## A screen of crystals of space group Immm for a desired longitudinal speed of sound

The question addressed here is which of 8 crystals of space group Immm has a longitudinal speed of sound of 7.56 km/s, within 0.20 km/s. The longitudinal speed of sound is calculated with PET-MAD-S 1.6 in UPET for one candidate at a time. The table below gives the volume per atom of the candidates, taken from earlier calculations.

| candidate | volume per atom (Å³) |
|---|---|
| Ti2VC3 | 9.82 |
| Li4AgBr2Cl3 | 19.45 |
| HfTa2C3 | 11.48 |
| Rb2CdI3Cl | 40.97 |
| Nb2VC3 | 10.58 |
| Y2AlN3 | 12.73 |
| Y2InN3 | 13.99 |
| GaIn2S3 | 21.18 |

Previous results for crystals of space group Immm suggest an opposing trend: where the volume per atom is larger, the longitudinal speed of sound is mostly lower, and the search draws on this.

The first crystal calculated is GaIn2S3, which gives 4.00 km/s. The result lies below the target, so the next candidate should have a smaller volume per atom. This is Ti2VC3, whose volume per atom is 9.82 Å³, and it yields 9.42 km/s. A straight line through the last two results puts the target at a volume per atom of about 13.72 Å³. Among the remaining candidates, Y2InN3 comes nearest, with 13.99 Å³, and it gives 6.74 km/s. A linear estimate based on the last two results suggests a volume per atom of about 12.71 Å³. Of the remaining crystals, Y2AlN3 (12.73 Å³) lies nearest to this, and its result is 7.65 km/s. This crystal thus meets the target of 7.56 km/s, which concludes the search.